### Finding the biaxial strain in the (010) plane that gives ZrHfSe4 (Pc) a chosen band gap

My aim was to find the biaxial strain in the (010) plane for which the band gap of ZrHfSe4 (Pc) comes to 0.57 eV with an accuracy of 0.01 eV. I did this with PBEsol in VASP 6.6.1. For the geometry of each crystal I used structures relaxed earlier with PBE. My calculations are limited to the settings -2, -1, 0, +1 and +2 %.

For a starting point I chose +1 %. This gave 0.72 eV. The value was above the target, but with only one run I did not know in which direction to change the setting. I therefore tried 0 % next and got 0.65 eV. Using the last two runs for a linear estimate, I expected the target at roughly -1.1 %. At -1 %, the closest setting I had, the result was 0.57 eV. That is close enough to the target of 0.57 eV, and the search ended after three runs.

The table below lists all of my runs in the order I made them.

| strain (%) | band gap (eV) |
|---|---|
| 1 | 0.72 |
| 0 | 0.65 |
| -1 | 0.57 |